The task is to find the pressure that brings the band gap of LiInCl4 (R-3m) to 3.537 eV, within 0.010 eV. Each run is an HSE06@PBE calculation in GPAW 26.7.0. The atomic positions and cells had already been relaxed with PBEsol. Runs are available only at 0, 2, 4 and 6 GPa.

The search starts at 2 GPa, which gives 3.424 eV. The value lies below the target. One point does not fix the direction. So we try 6 GPa next, which gives 3.565 eV. The target is bracketed by 2 GPa and 6 GPa. A run at 4 GPa, inside that range, gives 3.535 eV. The result is close enough to 3.537 eV. The search is complete after three runs.